Out of 10 crystals that contain sulfur, which one has an electronic permittivity of 6.0 (within 0.1)? To find out, we calculated the electronic permittivity for the candidates one after the other, using PBEsol in VASP 6.6.1. The table below lists the minimum direct gap of each candidate, taken from earlier calculations.

| candidate | structure | minimum direct gap (eV) |
|---|---|---|
| LiAlS2 | P6_3/mmc | 2.30 |
| Zn2GaCuS4 | I-42m | 1.30 |
| NaInS2 | R-3m | 2.00 |
| In2S3 | Cc | 1.55 |
| Zn2SeS | R3m | 1.43 |
| Mg4Se3S | Pm-3m | 1.89 |
| K2CdSiS4 | I-42m | 2.17 |
| Be4CdSe4S | Imm2 | 2.25 |
| ZnSO4 | I-4 | 5.18 |
| Al2CS | I-42d | 1.56 |

For crystals that contain sulfur, a larger minimum direct gap usually goes along with a lower electronic permittivity, based on earlier results. This helped us choose the next candidate.

We started with Zn2SeS, which gives 6.7. This is higher than we want, so we went to NaInS2, whose minimum direct gap of 2.00 eV is larger. We get 6.0. So this is the crystal we were looking for.